A band gap of 2.8 eV, within 0.1 eV, is the target for a search among 11 crystals that contain sulfur. The calculations use revPBE+D3(BJ) in VASP 6.6.1, one candidate after another. For each candidate, the mean atomic mass is already available:

| candidate | structure | mean atomic mass (u) |
|---|---|---|
| Cu2ZnSnS4 | I-42m | 54.93 |
| AlCuSeS | R3m | 50.39 |
| CaS | P6_3/mmc | 36.07 |
| Zn2SeS | P-4m2 | 60.45 |
| CaS | zinc blende | 36.07 |
| SeS2 | C2 | 47.70 |
| CaS | rock salt | 36.07 |
| Zn2SeS | Cm | 60.45 |
| AlGa2InS6 | R3 | 47.36 |
| AlAgSeS | R3m | 61.47 |
| NaAlSeS | R3m | 40.25 |

The search is guided by a trend seen in earlier results for crystals that contain sulfur: where the mean atomic mass is higher, the band gap is mostly smaller.

For the first candidate, AlGa2InS6, the band gap comes out as 1.3 eV. The value is too low. With a lower mean atomic mass of 36.07 u, CaS (P6_3/mmc) is next and gives 2.8 eV. This crystal meets the target of 2.8 eV within the tolerance and is the one that was looked for.